We look for a crystal with a cohesive energy of 7.2 eV/atom, give or take 0.1 eV/atom, among 12 crystals that contain oxygen. Each candidate is calculated in turn with r2SCAN in the unnamed plane-wave code.

The mean atomic mass is known beforehand for all candidates and is given in the following table.

| candidate | mean atomic mass (u) |
|---|---|
| HfSiO4 (I4_1/amd) | 45 |
| HfO2 (Pca2_1) | 70 |
| Li2O (antifluorite) | 10 |
| MgO2H2 (P-3m1) | 12 |
| ScAlMgO4 (R3m) | 23 |
| PbZrO3 (Amm2) | 69 |
| BaScO2F (P4/mmm) | 47 |
| Ta2O5 (C2/m) | 63 |
| BaZrO3 (cubic perovskite) | 55 |
| Ta2O5 (Pmmn) | 63 |
| TiOF2 (P4_2/mmc) | 25 |
| NiO2 (R-3m) | 30 |

Earlier results for crystals that contain oxygen show that those with a higher mean atomic mass mostly also have a higher cohesive energy. We used this to guide the choice of candidates.

First we calculate MgO2H2 and obtain 4.3 eV/atom.

Too low, so we move to a higher mean atomic mass. The candidate Ta2O5 (C2/m) has 63 u and gives 7.2 eV/atom.

This is within the tolerance of the target value, so this crystal is the one we wanted and no further candidates need to be checked.